This entry records the search for the biaxial strain in the (0001) plane at which the density of states near the Fermi level of MoSnSe4 (P-6m2) reaches 0.342 states/eV per atom, within 0.005 states/eV per atom. Each run is a rev-vdW-DF2 calculation performed in VASP 6.6.1. Calculations are available only at the following settings: -3, -2, -1 and 0 %.

The first run, at 0 %, gives 0.328 states/eV per atom. At the extreme setting used first, the value was too low. This leaves only the settings on one side to be tried. The run at -1 % gives 0.353 states/eV per atom. Although the target of 0.342 states/eV per atom lies between the results for -1 % and 0 %, two adjacent settings, neither result is within the tolerance, and no further setting remains. Of the two, -1 % is closer, with 0.353 states/eV per atom. A linear estimate places the target at about -0.6 %.